The goal is the biaxial strain in the (001) plane at which PbTe (NiAs type) has a volume per atom of 34.62 Å³, to within 0.09 Å³. Each run uses r2SCAN in GPAW. Only -4.5, -3, -1.5 and 0 % are open to calculation.

Start at −4.5 %. This gives 33.41 Å³.

So far the result is too low. We know that stretching a crystal usually gives it more volume. That points to −1.5 %, which gives 34.64 Å³.

Close enough to the target of 34.62 Å³. The search ends after two runs.